### ZrMn6Al3As3 (P-6m2): the biaxial strain in the (0001) plane at which a target volume per atom is reached

It is to be determined at which biaxial strain in the (0001) plane a volume per atom of 14.80 Å³ ± 0.05 Å³ is obtained for ZrMn6Al3As3 (P-6m2). PBEsol calculations are run in VASP for this. Runs may be carried out at 0, +1.5, +3 and +4.5 %, and at no other settings.

The search is started at 0 %, where 13.76 Å³ results. It is known that stretching a crystal usually gives it more volume. With the current value too low, the search was therefore moved to +3 %, which gave 14.44 Å³. About +4.6 % is obtained as a linear estimate from the last two runs. +4.5 % is the nearest setting available, and 14.79 Å³ is found there. With this, the target of 14.80 Å³ is met within the tolerance, and the search is ended.